For MoSeS (P-6m2), we look for the biaxial strain in the (0001) plane that gives a mean nearest-neighbour distance of 2.486 Å within 0.001 Å. Each run is a calculation with vdW-DF-C09 in SIESTA 5.4.2. The setup permits calculations at 0, +1, +2 and +3 %, and no other values can be chosen.

Starting at 0 %, the value comes out as 2.479 Å. The value obtained so far is too low. Since stretching a crystal usually moves its atoms apart, the next run uses +1 %, which gives 2.486 Å. This result lies within the tolerance of the target, and the search ends here.